### Search among crystals of four elements for a set formation energy

Goal: among 16 crystals of four elements, find one with a formation energy of −2.90 eV/atom (tolerance 0.10 eV/atom). Each candidate is calculated separately in the unnamed code at the r2SCAN+D3(BJ)-ATM level. The table below gives the mean nearest-neighbour distance of the candidates as found in earlier calculations.

\begin{tabular}{lrr}
\hline
candidate & structure & mean nearest-neighbour distance (Å) \\
\hline
ZrTiSi3Ge & C222 & 2.610 \\
Ba2TaAlO6 & Fm-3m & 2.143 \\
NaLaZr2O6 & Imm2 & 2.144 \\
Ga3InTe2Se2 & P3m1 & 2.560 \\
YGa6InN8 & C2/m & 2.067 \\
CdBiClO2 & P2\_1/m & 2.243 \\
K3Ta2NbSe9 & P4/mmm & 2.739 \\
LaAgTeO & P3m1 & 2.453 \\
K3Ta2NbO9 & P4/mmm & 2.157 \\
ZrHfGe2O8 & Cm & 1.859 \\
Ti2NbWO8 & Cm & 1.942 \\
GaBiTeSe2 & R3m & 2.784 \\
Li2GaInO4 & C2/m & 2.036 \\
AlGa3As2P2 & Cm & 2.379 \\
WMoSe2S2 & P-6m2 & 2.466 \\
HfMoCN & P3m1 & 2.207 \\
\hline
\end{tabular}

For crystals of four elements, earlier results link a larger mean nearest-neighbour distance with a higher formation energy in most cases. Candidates are picked with this in mind. First candidate: Ba2TaAlO6, with a formation energy of −3.34 eV/atom. To bring the value up, CdBiClO2 is chosen (mean nearest-neighbour distance 2.243 Å, larger). Result: −1.42 eV/atom. Drawing a straight line through the two latest points gives a mean nearest-neighbour distance of roughly 2.166 Å. K3Ta2NbO9, with 2.157 Å, is nearest and yields −2.91 eV/atom. Match found. The search ends with this crystal.